# Finding the biaxial strain in the (0001) plane that gives CaCN2 (R-3m) the wanted elastic constant C11

For CaCN2 (R-3m), the elastic constant C11 is to be brought to 101.67 GPa, within 0.60 GPa, by varying the biaxial strain in the (0001) plane. Calculations with PBEsol in Quantum ESPRESSO 7.5 supply the values. Calculations are available only at -0.8, 0, +0.8 and +1.6 %.

The search begins at +0.8 %, which gives 99.81 GPa.

A second point is needed, as the first is too low and says nothing about the trend. At +1.6 % the value is 96.65 GPa.

A straight line through the last two runs reaches the target at about +0.33 %. The nearest available setting is 0 %, which gives 102.98 GPa.

The search ends without a match. Settings 0 % and +0.8 % are neighbours, and their results bracket the target of 101.67 GPa. Neither is within the tolerance. The nearest result is 102.98 GPa, from 0 %. Linear interpolation places the target at about +0.33 %.